Our candidates are 9 crystals of space group P-3m1. The goal is a band gap of 1.9 eV, within 0.2 eV. Each calculation uses LAK in VASP and covers one crystal.

First, the formation energy of every candidate. Earlier calculations give these values:

| candidate | formation energy (eV/atom) |
|---|---|
| VMoC2 | −0.0791 |
| Al6Ni2Ru | −0.3366 |
| Ta2VC3 | −0.5969 |
| ScAl2InO6 | −3.1310 |
| CrMoC2 | 0.2566 |
| Al2InF9 | −3.5946 |
| Ca2NF | −2.1273 |
| AlAuTe2 | −0.0306 |
| MgBe2P2 | −0.5088 |

Earlier results for crystals of space group P-3m1 show that those with a higher formation energy mostly have a smaller band gap. We use this to guide the choice.

Our first calculation is for VMoC2. It gives 0.0 eV.

That is too low. So next we pick a crystal with a lower formation energy: Ta2VC3, at −0.5969 eV/atom. It gives 0.0 eV.

We are below the target. So we look for a lower formation energy. Ca2NF, at −2.1273 eV/atom, gives 1.6 eV.

This is too low, so we go to a crystal with a lower formation energy. That is ScAl2InO6, with −3.1310 eV/atom. Its result is 3.8 eV.

So far the results point to a window. The wanted crystal should have its formation energy between −3.1310 eV/atom and −2.1273 eV/atom. That follows from the data and from the rule we searched by. But no untried candidate sits in that window, so the search closes empty. Closest so far: Ca2NF, with 1.6 eV.